We determine the biaxial strain in the (010) plane at which the mean nearest-neighbour distance of Mg3Zn5O8 (Imm2) reaches 1.963 Å to within 0.001 Å, using PBE calculations performed with VASP. The available runs are restricted to settings of -0.75, 0, +0.75 and +1.5 %.

The search starts at 0 % and returns 1.969 Å. The current value is too high. As stretching a crystal usually moves its atoms apart, the appropriate next setting is -0.75 %, for which the calculation returned 1.963 Å. This value lies within the tolerance, and the search therefore ends after two runs.